Goal: find among 12 crystals of space group Pmm2 that contain silver one with a formation energy of -0.0849 eV/atom within 0.0070 eV/atom. Candidates are calculated one after another using PET-OMAD-S in UPET. The mean atomic mass is already known for every candidate:

```
candidate   mean atomic mass (u)
CdAg5Ge2                     100
Li3Ag3Sn2                     73
Ag5PdSn2                     110
In3Ag3AuSb                   123
Zn3Ag3Sn2                     95
Cu2AgPt                      108
CdAg5Pb2                     133
Al2CdAg5                      88
In3Ag3SnSb                   114
ZnAg6Sn                      104
Al3Ag3AuSb                    90
CdAg5Sn2                     111
```

Known trend for crystals of space group Pmm2 that contain silver: mean atomic mass and formation energy mostly rise together. The choice of candidates follows this. The first candidate is Zn3Ag3Sn2. Its formation energy comes out as 0.0138 eV/atom. The value is too high, so the search moves to a lower mean atomic mass. Al2CdAg5 has 88 u, and its result is -0.0854 eV/atom. This crystal fits. The search is complete after two runs.